Adjustment of the strain normal to the plane of LaAlO3 (cubic perovskite) through the biaxial strain in the (001) plane

For LaAlO3 (cubic perovskite), the biaxial strain in the (001) plane is sought at which a strain normal to the plane of −1.276 % is obtained, with a tolerance of 0.100 %. All runs were carried out with PET-MAD-S 1.6 in UPET. The settings accessible to the calculations are restricted to -2, -1, +1 and +2 %.

At −2 %, a value of 1.473 % is obtained. Because a crystal that is stretched in a plane usually gets thinner across it, and the current value is too high, the search was moved to −1 %. There, 0.724 % was obtained. The straight line through the two latest values crosses the target at roughly +1.7 %. Accordingly, +2 % is chosen as the nearest available setting, and −1.330 % is obtained. This result meets the target within the tolerance. The search was accordingly concluded, three runs having been made in all.